The task is to find, among 8 crystals of space group Pca2_1, a crystal whose band gap is 1.62 eV within 0.20 eV. The calculations use GLLB-SC in GPAW. They are done one candidate at a time. The atomic positions and cells had already been relaxed with r2SCAN. The mean atomic mass is available for all candidates:

| candidate | mean atomic mass (u) |
|---|---|
| ZrSe2 | 83.06 |
| ScAlN2 | 24.99 |
| GaAlN2 | 31.18 |
| AlBN2 | 16.45 |
| HfSe2 | 112.14 |
| ZrO2 | 41.07 |
| HfO2 | 70.16 |
| InAlN2 | 42.45 |

Earlier results on crystals of space group Pca2_1 help here. Where the mean atomic mass is higher, the band gap is mostly smaller. The next candidate is chosen on this basis.

We calculate InAlN2 first. Its band gap is 2.81 eV.

We are above the target. We pick a crystal with a higher mean atomic mass. That is HfO2, with 70.16 u, and it gives 7.50 eV.

The rule of thumb does not hold for HfO2. Its result moved away from the target. Clearly, the mean atomic mass is not the only factor. We are above the target. We pick a crystal with a higher mean atomic mass. That is HfSe2, with 112.14 u, and it gives 1.64 eV.

This crystal is the one sought. The search took three runs.